The 11 candidates are films with (100) faces, and the aim is an electron affinity of 4.1 eV within 0.1 eV. Calculations use PBE+D3(BJ) in Quantum ESPRESSO 7.5, one candidate per run. Structures were relaxed beforehand with PBEsol, not with the method used here.

The candidates and their band gap, taken from earlier calculations:

| candidate | crystal structure | film | band gap (eV) |
|---|---|---|---|
| MgCd2Se3(100) | I-4m2 | 10.7 Å | 1.649 |
| Al3AsP2(100) | Imm2 | 7.8 Å | 1.278 |
| Ba2CaB2O6(100) | C2/m | 12.6 Å | 2.956 |
| CaLi2GeO4(100) | I-42m | 12.8 Å | 3.613 |
| Cs3I2Br(100) | Cmmm | 12.6 Å | 3.406 |
| GeO2(100) | rutile | 8.9 Å | 2.287 |
| CdPbSe2(100) | Pmn2_1 | 8.1 Å | 1.249 |
| MgSiO3(100) | C2/m | 18.5 Å | 4.582 |
| InBAsP(100) | Pmn2_1 | 7.4 Å | 1.120 |
| GaInP2(100) | Pmn2_1 | 8.0 Å | 1.359 |
| Cd2HgSe2S(100) | Imm2 | 6.4 Å | 1.169 |

Among films with (100) faces, a larger band gap has mostly gone with a smaller electron affinity in earlier results. The choice is guided by this.

1. CaLi2GeO4(100) is calculated first. Its electron affinity comes out as 3.4 eV.
2. Below target, so the next candidate has a smaller band gap: Ba2CaB2O6(100) at 2.956 eV, giving 1.0 eV.
3. The result for Ba2CaB2O6(100) moved away from the target, against the rule of thumb. So the band gap is not all that counts. The search continues. To bring the result up, InBAsP(100) is calculated next, with a smaller band gap of 1.120 eV. It gives 4.1 eV.

The crystal sought has been found.